### Finding the pressure that gives Au2Bi (cubic Laves) a target volume per atom

We look for the pressure that brings the volume per atom of Au2Bi (cubic Laves) to 21.10 Å³, with a tolerance of 0.05 Å³. Each run uses PBEsol in GPAW. For this task, you pick your runs from 0, 2, 4 and 6 GPa and from nothing else.

You start at 6 GPa and obtain 20.20 Å³. The current value is too low. From physics we know that pressure lowers the volume per atom, so 4 GPa is the sensible next choice. It yields 20.47 Å³. A linear estimate from the last two runs points to about -0.7 GPa. You take the closest setting, 0 GPa, and get 21.10 Å³. The value is within the tolerance, and the search ends after three runs.